What pressure gives PtS (P4_2/mmc) the minimum direct gap we want?

The aim is to find the pressure that gives PtS (P4_2/mmc) a minimum direct gap of 0.83 eV, within 0.02 eV. This is worked out with a series of calculations using G0W0@PBE in ABINIT. The atomic positions and cell shapes come from an earlier relaxation with PBEsol. The possible settings are 0, 2.5, 5, 7.5 and 10 GPa. Runs at other values are not an option.

The search opens at 0 GPa, with a result of 1.11 eV. The opening run sat at one end of the range of settings, and its value was too high. With only one direction left to explore, we move to 5 GPa, which produces 0.92 eV.

The linear estimate from the last two runs is about 7.4 GPa. The nearest setting to that is 7.5 GPa, and the run there gives 0.82 eV. With this result inside the tolerance, the search is complete after three runs.